Finding the strain along [11-20] under uniaxial stress at which Ba2PCl (R-3m) reaches a target volume per atom

We determine at what strain along [11-20] under uniaxial stress the volume per atom of Ba2PCl (R-3m) comes to 34.189 Å³ within a tolerance of 0.020 Å³. The calculations are carried out with PBEsol in Quantum ESPRESSO 7.5. Within the present set of calculations, the setting can take only the values -1.6, -0.8, 0, +0.8 and +1.6 %, and values in between are not accessible.

Starting at 0 %, we obtain 34.083 Å³. As the current result is too low and stretching a crystal usually gives it more volume, the search continues on the side this indicates, with +1.6 %. That run gives 34.276 Å³. From a straight line through the last two points, the target should lie at about +0.88 %. The closest setting that can be used is +0.8 %, which yields 34.180 Å³. This lies within the tolerance around the target of 34.189 Å³, so the search ends here after three runs.